# On the strain along [110] under uniaxial stress required for a given volume per atom of ScAlIn2N4 (P4mm)

I searched for the strain along [110] under uniaxial stress that gives ScAlIn2N4 (P4mm) a volume per atom of 11.38 Å³, accepting a deviation of 0.01 Å³. All runs used PET-OMAD-S with UPET 0.3.1. It should be said that the calculations are restricted to 0, +0.8, +1.6 and +2.4 %.

At 0 %, the calculation gives 11.34 Å³. At this point the result is too low. It is known that stretching a crystal usually gives it more volume, so the search moves to +1.6 %. This gives 11.41 Å³. A straight line through the last two runs reaches the target at about +0.91 %. The nearest available setting is +0.8 %, which gave 11.37 Å³. This lies within the tolerance, so the search ends here.